The question is at which strain along [1-100] under uniaxial stress the bulk modulus of AlN (wurtzite) reaches 190.9 GPa, within 0.8 GPa. This is answered by calculations with PBEsol in Quantum ESPRESSO 7.5. Only a fixed set of settings can be used for the runs, namely -1.2, 0, +1.2 and +2.4 %.

A first calculation was made at 0 %, giving 201.9 GPa.

Because the value lies above the target and the direction is unknown after one run, a run at +1.2 % followed. It gives 196.8 GPa.

A straight line through the last two runs reaches the target at about +2.6 %. The nearest available setting is +2.4 %, which gives 191.3 GPa.

That lies within the tolerance, and no further runs were needed.